Screening crystals that contain chlorine for a target formation energy

Which of 13 crystals that contain chlorine has a formation energy of -1.8141 eV/atom, within 0.0400 eV/atom? The formation energy is calculated for one candidate at a time with PW91 in SIESTA 5.4.2. The candidates and their known mean atomic mass are as follows:

| candidate | mean atomic mass (u) |
|---|---|
| CaCl2 (Pnnm) | 36.99 |
| KAgCl2 (P-3m1) | 54.47 |
| Li4AgCl5 (Immm) | 31.29 |
| Na5I2Cl3 (C2/m) | 47.51 |
| BaTiPCl (R3m) | 62.91 |
| RbAgCl2 (P-3m1) | 66.06 |
| CsGeCl3 (cubic perovskite) | 62.38 |
| Cs2HgPdCl6 (I4/mmm) | 78.55 |
| Sc2PCl3 (P4/mmm) | 37.87 |
| Ta2Cl (C2/m) | 132.45 |
| MgCdAsCl (P-6m2) | 61.77 |
| CsHgCl3 (cubic perovskite) | 87.97 |
| Cs2HgPdI5Cl (Fmm2) | 124.28 |

In earlier results for crystals that contain chlorine, mean atomic mass and formation energy have mostly risen together, a higher mean atomic mass going with a higher formation energy. This helps decide which candidate to try.

First, CsGeCl3 is calculated. Its formation energy is -1.5733 eV/atom. That is too high, so a crystal with a lower mean atomic mass comes next: Na5I2Cl3, whose mean atomic mass is 47.51 u. It gives -1.7475 eV/atom. A straight line through the last two results puts the target at a mean atomic mass of about 41.82 u. Among the crystals left, Sc2PCl3 comes nearest, at 37.87 u, and gives -1.6939 eV/atom. Contrary to the rule of thumb, Sc2PCl3 took the value further from the target. The mean atomic mass is evidently not the only factor, and the search goes on. Since the value is too high, the search turns to a lower mean atomic mass, choosing Li4AgCl5 (31.29 u). It gives -1.7939 eV/atom. This is the crystal the search was looking for, found after four runs.